### Choosing the biaxial strain in the (0001) plane at which GeTe (R3m) attains a required band gap

At which biaxial strain in the (0001) plane does the band gap of GeTe (R3m) reach 0.317 eV, to within 0.010 eV? Calculations with PBEsol in VASP 6.6.1 are used to find out. Only the settings -1.6, -0.8, 0, +0.8 and +1.6 % are available for calculation.

Starting at 0 %, we obtain 0.399 eV.

The value is too high. A single run cannot tell us in which direction to move, so we try -0.8 % next, which gives 0.313 eV. The value lies inside the tolerance, so the search finishes with two runs.